### Screening crystals of space group P6_3mc for a given minimum direct gap

This section looks for a minimum direct gap of 4.5 eV, within 0.1 eV, among 9 crystals of space group P6_3mc. We compute the minimum direct gap of each candidate separately, with G0W0@PBE in VASP. All structures were first relaxed with PBE. The calculations here used those structures. The mean atomic mass of each candidate is already known. The table lists it.

| candidate | mean atomic mass (u) |
|---|---|
| CdHOF | 37.10 |
| SiC3 | 16.03 |
| SiGe | 50.36 |
| HfC | 95.25 |
| MgS | 28.18 |
| AlGa2N3 | 34.74 |
| TiSiC2 | 24.99 |
| NaSnP | 57.56 |
| HfSiC2 | 57.65 |

For crystals of space group P6_3mc, a higher mean atomic mass mostly goes with a smaller minimum direct gap. The search uses this trend to pick candidates.

1. First comes NaSnP. Its result is 1.5 eV.
2. Too low. The next candidate should have a lower mean atomic mass. SiC3, at 16.03 u, gives 4.5 eV.

This is the crystal that was looked for. The search took two runs.